The question is which biaxial strain in the (001) plane brings the density of Si3GeO8 (Cmmm) to 4.73 g/cm³, within 0.01 g/cm³. It is answered with PET-OMAD-S in UPET 0.3.1. Values are available at -0.8, 0, +0.8 and +1.6 %. Other settings have no entries.

First run: at -0.8 %, 4.84 g/cm³. The last value was too high. It is known that stretching a crystal usually lowers its density. The next run therefore uses 0 %, and the result is 4.79 g/cm³.

Drawing a straight line through the last two results puts the target near +0.96 %. The closest setting we can use is +0.8 %. The result is 4.73 g/cm³. That is within the tolerance. In total the search took three runs.